Which of the crystals that contain vanadium has the wanted formation energy

Of 13 crystals that contain vanadium, one is sought whose formation energy is −1.801 eV/atom, within 0.040 eV/atom. Runs use PBE+D3(BJ) in the unnamed plane-wave code, one candidate after another.

From earlier calculations, the candidates have the following values of mean nearest-neighbour distance.

| candidate | structure | mean nearest-neighbour distance (Å) |
|---|---|---|
| ScVBr6 | P-31m | 2.553 |
| VWMo2SO7 | Cm | 2.031 |
| VPt3Se7S | P3m1 | 2.499 |
| HfVS4 | P2/m | 2.412 |
| VMoTe2S2 | P3m1 | 2.484 |
| VMoS4 | P-3m1 | 2.369 |
| VSnSe4 | P2/m | 2.540 |
| Ta3VS8 | P3m1 | 2.438 |
| Ta3VSe8 | C2/m | 2.534 |
| V2Te2SeS | P3m1 | 2.501 |
| Ta3VTe8 | P3m1 | 2.760 |
| VMo3Se2S6 | Pm | 2.393 |
| VGaSe2S2 | P-6m2 | 2.471 |

In earlier results for crystals that contain vanadium, the formation energy was mostly higher where the mean nearest-neighbour distance was larger. This rule, limited to crystals that contain vanadium, informs the selection. For Ta3VS8, the first candidate, the formation energy is −1.129 eV/atom. Above the target, so the search moves to a smaller mean nearest-neighbour distance. VWMo2SO7, with 2.031 Å, gives −1.785 eV/atom. Having found the crystal that meets the target, the search stops after two runs.